The task is to find which of 12 crystals that contain niobium has a c-axis product of resistivity and mean free path of 10.9 ×10⁻¹⁶ Ω m², give or take 0.4 ×10⁻¹⁶ Ω m². Each candidate is calculated in turn with PBE, using Quantum ESPRESSO. Previous calculations have established the Fermi velocity of every candidate. These values are collected in the following table.

| candidate | structure | mean Fermi velocity (×10⁵ m/s) |
|---|---|---|
| NbB2 | P6/mmm | 8.117 |
| TaNbCN | R3m | 7.717 |
| ZrNbCN | P3m1 | 4.714 |
| TaNbC2 | P4/mmm | 8.485 |
| NbAl | I4_1/amd | 4.289 |
| NbVN2 | P3m1 | 2.644 |
| HfNbCN | P4/mmm | 7.662 |
| NbSiC2 | P-4m2 | 3.416 |
| NbCrCN | P4/mmm | 5.193 |
| TaNbN | P3m1 | 6.230 |
| TiNbCN | R3m | 6.146 |
| NbSiCN | P4/mmm | 6.592 |

Earlier results for crystals that contain niobium show that those with a higher Fermi velocity mostly have a smaller c-axis product of resistivity and mean free path. This trend guides the choice among the candidates.

The calculation for NbSiCN, the first candidate, gives 6.3 ×10⁻¹⁶ Ω m². The result is below the target. Turning to a crystal with a lower Fermi velocity, we pick ZrNbCN (4.714 ×10⁵ m/s) and get 15.2 ×10⁻¹⁶ Ω m². Joining the last two results with a straight line points to a Fermi velocity near 5.621 ×10⁵ m/s. The closest remaining candidate is NbCrCN, at 5.193 ×10⁵ m/s, which yields 10.7 ×10⁻¹⁶ Ω m². That result lies within the tolerance, which makes this crystal the one being sought. The search ends after three runs.